At which biaxial strain in the (001) plane does the density of K4AlCuF8 (C2/m) reach 3.07 g/cm³, within 0.01 g/cm³? Calculations with PBEsol in GPAW 26.7.0 answer this. Calculations are available only at -3, -2, -1 and 0 %.

Starting at 0 %, the value is 3.04 g/cm³.
So far the result is too low, and stretching a crystal usually lowers its density. The search therefore continues with -1 %, giving 3.07 g/cm³.
That is close enough to 3.07 g/cm³. The search needed two runs in all.